### Search over pressure for a given density of KNa2Sb (Heusler)

The runs below seek the pressure at which KNa2Sb (Heusler) has a density of 3.54 g/cm³, within 0.05 g/cm³. All of them were carried out with PET-MAD-S 1.6 in UPET. Because runs are possible only at 0, 1.5, 3 and 6 GPa, any setting outside this list lies beyond what the data set can address.

At 0 GPa, the starting point, the calculation yields 3.02 g/cm³.
The result up to here was too low. Given that pressure raises the density, the appropriate next setting was 3 GPa, and it gave 3.38 g/cm³.
The previous step was in the right direction but too small. A run further on, at 6 GPa, returns 3.65 g/cm³.
Between the neighbouring settings 3 GPa and 6 GPa the result passes the target of 3.54 g/cm³, but neither of them lands within the tolerance, and no setting satisfies the search. The nearest result belongs to 6 GPa, with 3.65 g/cm³. Interpolating linearly between the two gives an estimate of about 4.8 GPa.

For reference, the following table gives each of these runs in the sequence in which they were performed.

```
pressure (GPa)  density (g/cm³)
0                          3.02
3                          3.38
6                          3.65
```